r2SCAN calculations in the unnamed plane-wave code are used to find the strain along [001] under uniaxial stress that gives Zn4GaNi5 (P4/m) a volume per atom of 11.618 Å³. A result within 0.005 Å³ counts as a match. Only -3.6, -2.4, -1.2 and 0 % can be used as settings.

First run: 11.644 Å³ at 0 %. The last result was too high. The choice of the next setting follows from the fact that stretching a crystal usually gives it more volume. That setting is −1.2 %. It yields 11.619 Å³. The search ends here, after two runs. The result is within the tolerance.